In this exercise, the pressure is varied until the lattice parameter c of TiV2WO8 (P2/m) lies within 0.006 Å of 9.321 Å. The lattice parameter c is calculated with PBE in VASP 6.6.1. Keep in mind that calculations are possible at 0, 2, 4 and 8 GPa only.

We start at 0 GPa and obtain 9.383 Å. So far the result is too high, and it is known that pressure usually shortens the lattice parameters. The search therefore continues with 2 GPa and obtains 9.354 Å. A straight line through the last two runs reaches the target at about 4.3 GPa. The nearest available setting is 4 GPa, which gives 9.322 Å. The target of 9.321 Å is now met within the tolerance, and the search is complete.

The table below lists every run described above, in the order in which they were made.

| pressure (GPa) | c (Å) |
|---|---|
| 0 | 9.383 |
| 2 | 9.354 |
| 4 | 9.322 |